The target is a density of 3.458 g/cm³ ± 0.008 g/cm³ for Cs4As3Cl3 (Cm). The biaxial strain in the (001) plane is varied and each setting is evaluated with r2SCAN in VASP. Calculations are available only at the following settings: -2, -1, 0, +1 and +2 %.

The first setting, 0 %, yields 3.388 g/cm³. It is known that stretching a crystal usually lowers its density. As the value so far is too low, the search moves to -2 %, which gives 3.476 g/cm³. The target lies between the results at -2 % and 0 %. So the next run is at -1 %, between them. It gives 3.436 g/cm³. No setting meets the tolerance. The target of 3.458 g/cm³ lies between the results for -2 % and -1 %, which are neighbouring settings, but neither result is close enough. The closest is -2 %, at 3.476 g/cm³. Linear interpolation between the two places the target at about -1.6 %.